We search 14 crystals of space group P-6m2 for a density of 10.5 g/cm³, within 0.5 g/cm³, and calculate the density for one candidate at a time with PBE in the unnamed plane-wave code. Each candidate comes with a known mean atomic mass, listed in the table below.

```
candidate  mean atomic mass (u)
BaTa2Cu                  140.69
Bi3Br2                   157.35
RuMo3                     97.23
NbRu3C                    81.63
Tl5Ir                    202.35
TiW4                     156.65
CaO                       28.04
Fe5Pt                     79.05
Ni2Pt3                   140.53
NaTaO                     73.31
Al2Pt                     83.01
Zr2SbH                    76.30
Sc2GeTe2                  83.55
Sc2B5F                    20.37
```

Among crystals of space group P-6m2, a higher mean atomic mass mostly goes with a higher density, according to earlier results. This guides which candidate I pick next. The search opens with NaTaO, which gives 6.3 g/cm³. With the result below the target, we turn to a higher mean atomic mass. The candidate Ni2Pt3 has a mean atomic mass of 140.53 u and gives 16.5 g/cm³. From a linear estimate based on the last two results, we expect the target near a mean atomic mass of 100.99 u. The nearest remaining candidate is RuMo3, at 97.23 u, which yields 10.4 g/cm³. The result falls within the tolerance, so this is the crystal the search is after.